Target: an effective hole mass of 0.70 mₑ, within 0.04 mₑ, among 11 crystals that contain sulfur. Calculations are PBE in GPAW 26.7.0, one candidate per run. The structures are not relaxed at this level. I took them from an r2SCAN relaxation done beforehand.

The band gap for every candidate is known from previous runs. Here they are:

| candidate | band gap (eV) |
|---|---|
| K2LiVS4 (Fddd) | 1.553 |
| Li2AsPS6 (Cm) | 1.442 |
| BeAl2P2S (P-6m2) | 0.492 |
| ScCdS2Cl (P2/m) | 1.106 |
| Cd6SeS5 (P3m1) | 0.801 |
| ZnCd5Se5S (Cm) | 0.677 |
| Ga2CdS4 (I-4) | 2.259 |
| Mg6Se5S (Cm) | 2.617 |
| Tl3AsSe2S (Cm) | 0.700 |
| NbCu3Se2S2 (Cmm2) | 1.429 |
| ZrP2S6 (Fdd2) | 2.002 |

For crystals that contain sulfur, earlier results suggest that when the band gap is larger, the effective hole mass is mostly larger as well. That guides my next pick.

The first candidate is BeAl2P2S, and its effective hole mass comes out as 0.40 mₑ. To bring the value up I chose Tl3AsSe2S, whose band gap of 0.700 eV is larger. Its result is 0.41 mₑ. That is too low, so next is a crystal with a larger band gap: ScCdS2Cl, at 1.106 eV. It gives 0.53 mₑ. A straight line through the last two results puts the target at a band gap of about 1.681 eV. Among those left, K2LiVS4 comes nearest (1.553 eV), and it gives 2.00 mₑ. To bring the value down I chose NbCu3Se2S2, whose band gap of 1.429 eV is smaller. Its result is 0.68 mₑ. This is within tolerance, so the search ends here after five runs.